Which of 10 crystals of space group P-6m2 has an elastic constant C33 of 166 GPa within 5 GPa? To answer this, candidates were calculated one after another using SevenNet-0+D3(BJ) as implemented in SevenNet 0.13.0.

Earlier calculations provide the formation energy for every candidate. These values are collected in the following table.

```
candidate  formation energy (eV/atom)
GaInS2                        -0.6405
AlGaIn2S6                     -0.7456
GaTlBi2O6                     -1.2734
Al2SeS                        -0.7831
MoTeSe                        -0.5174
CrMoS4                        -0.8789
Ga2TeSe                       -0.4262
Al2GaInO6                     -2.1141
GaInSe2                       -0.5249
GaInTe2                       -0.2861
```

Previous results for crystals of space group P-6m2 show a general tendency for the elastic constant C33 to be lower when the formation energy is higher, and candidates were chosen with this in mind. The first calculation, for MoTeSe, yields an elastic constant C33 of 76 GPa. The value lies below the target. The next candidate, GaTlBi2O6, has a lower formation energy of -1.2734 eV/atom and yields 167 GPa. This crystal meets the requirement, and no further candidates were examined.